The task here is to pick out, from 12 crystals that contain oxygen, one with a mean nearest-neighbour distance of 2.04 Å to within 0.02 Å. The mean nearest-neighbour distance is calculated one crystal after another, using LDA in CP2K. For reference, the mean atomic mass of each candidate, known beforehand:

```
candidate             mean atomic mass (u)
Mg3Zn2HgO6 (Cm)                       41.7
ZrTiSnPb3O9 (Pm)                      68.2
ZrTi2O (Cmmm)                         50.7
TiSiO4 (Cmmm)                         23.3
SiO2 (R32)                            20.0
CaCo2SnO6 (R32)                       37.3
ZnAl2GeO6 (P-6m2)                     28.8
Sb6C5O5 (Cm)                          54.4
LaBiS2O (P4/nmm)                      85.6
GaInCdO4 (R3m)                        51.6
Si2CO6 (C222)                         18.2
LaAl2BiO6 (P4_2/mcm)                  49.8
```

For crystals that contain oxygen, previous results show the mean nearest-neighbour distance is mostly larger where the mean atomic mass is higher. We use this to pick the next candidate.

First candidate: SiO2. Its mean nearest-neighbour distance comes out at 1.61 Å. That's too low, so next is a crystal with a higher mean atomic mass: Sb6C5O5, at 54.4 u. It gives 1.98 Å. Too low. Going to a higher mean atomic mass, I picked ZrTiSnPb3O9 (68.2 u), which gives 2.03 Å. That is the one. Finished after three runs.